This search looks for a crystal with a density of 14.59 g/cm³, within 0.20 g/cm³, among 9 crystals of the NiAs type. Each candidate is calculated separately with MACE-MPA-0 as implemented in MACE. The following table lists the mean atomic mass, already known, for each candidate.

| candidate | mean atomic mass (u) |
|---|---|
| PtPb | 201.1 |
| PtSb | 158.4 |
| PtSn | 156.9 |
| CdSe | 95.7 |
| KI | 83.0 |
| CoTe | 93.3 |
| TaS | 106.5 |
| MnAs | 64.9 |
| PtGe | 133.9 |

Earlier results show that for crystals of the NiAs type the density is mostly higher when the mean atomic mass is higher. The choice of candidates follows this trend.

For the first candidate, CoTe, the density comes out as 8.76 g/cm³.

The result is too low. The next candidate therefore has a higher mean atomic mass: PtSb, at 158.4 u, which gives 12.25 g/cm³.

This is below the target, so a crystal with a higher mean atomic mass is taken next: PtPb, with a mean atomic mass of 201.1 u. It gives 14.50 g/cm³.

The value is within the tolerance of the target, so this is the crystal that was looked for, and three runs were needed.